## A target band gap among crystals that contain indium

The aim is to find, among 14 crystals that contain indium, one whose band gap comes to 0.475 eV, within 0.080 eV. I ran LDA in Quantum ESPRESSO 7.5 for one candidate at a time.

Each candidate's volume per atom is known from earlier calculations and is given in the following table.

```json
[
  {"candidate": "In2SbP (P3m1)", "volume per atom (Å³)": 28.86},
  {"candidate": "Al4GaInN6 (P3m1)", "volume per atom (Å³)": 11.14},
  {"candidate": "In2SeS (P-6m2)", "volume per atom (Å³)": 26.42},
  {"candidate": "ZrInAu2 (Heusler)", "volume per atom (Å³)": 18.43},
  {"candidate": "InAuO (P4/mmm)", "volume per atom (Å³)": 16.52},
  {"candidate": "Ga3InAs2P2 (Amm2)", "volume per atom (Å³)": 22.06},
  {"candidate": "AlIn2As3 (I-4m2)", "volume per atom (Å³)": 25.57},
  {"candidate": "In2Cu3RhO6 (C2/m)", "volume per atom (Å³)": 12.50},
  {"candidate": "In4SbP3 (P-43m)", "volume per atom (Å³)": 26.72},
  {"candidate": "GaInAs2 (R3m)", "volume per atom (Å³)": 24.73},
  {"candidate": "ScGa2InN4 (P-42m)", "volume per atom (Å³)": 12.65},
  {"candidate": "LiInO2 (P6_3/mmc)", "volume per atom (Å³)": 12.98},
  {"candidate": "LaInO3 (P3m1)", "volume per atom (Å³)": 13.82},
  {"candidate": "Ga3InAs2N2 (Amm2)", "volume per atom (Å³)": 17.05}
]
```

I chose candidates using a trend from earlier results for crystals that contain indium. Within this group, a larger volume per atom is mostly accompanied by a smaller band gap.

1. I started with AlIn2As3, whose band gap came out as 0.268 eV.
2. The value lies below the target, so I went on to GaInAs2, whose volume per atom is smaller (24.73 Å³). It gave 0.000 eV.
3. The result for GaInAs2 moved away from the target, against the rule of thumb, so the volume per atom is not all that counts here. I carried on with the search regardless. Since the result was too low, the next candidate needed a smaller volume per atom. I chose Ga3InAs2P2, with 22.06 Å³, and got 0.511 eV.

The value is close enough to 0.475 eV, so this crystal is the one I wanted, found after three runs.